## What thickness of a film with (0001) faces brings Co (hcp) to the wanted net spin moment per atom

The task is to find the thickness of a film with (0001) faces at which Co (hcp) has a net spin moment per atom of 1.601 μB, to within 0.004 μB. The net spin moment per atom is calculated with PBEsol in VASP. Keep in mind that the crystal can be computed at 5.9, 9.9, 13.9 and 17.8 Å only.

Starting at 13.9 Å, we obtain 1.610 μB. Since the result is too high and one point alone does not give a direction, a second run follows at 9.9 Å. The result is 1.642 μB. Since the result moved away from the target, the next setting is 17.8 Å, in the opposite direction. It gives 1.601 μB. That result is close enough to 1.601 μB, and the search stops after three runs.